**Finding the biaxial strain in the (001) plane that gives Si7C (P-43m) the right density**

The aim here is to find the biaxial strain in the (001) plane at which the density of Si7C (P-43m) reaches 2.74 g/cm³, within 0.01 g/cm³. Calculations with LDA in CP2K provide the answer. Because runs can only be performed at -4.5, -3, -1.5 and 0 %, the question comes down to choosing among these settings.

The search begins at 0 %, where the result is 2.59 g/cm³. So far the result is too low. Physics offers a guide here: stretching a crystal usually lowers its density. Following that hint, the next run uses -3 % and yields 2.69 g/cm³. Fitting a straight line to the last two points puts the target near -4.5 %. At -4.5 %, the nearest setting available, the result is 2.74 g/cm³. This is within the tolerance of the target value, so no further runs are needed.

The following table brings all of the runs together, keeping the order in which they were done.

```
strain (%)  density (g/cm³)
0                      2.59
-3                     2.69
-4.5                   2.74
```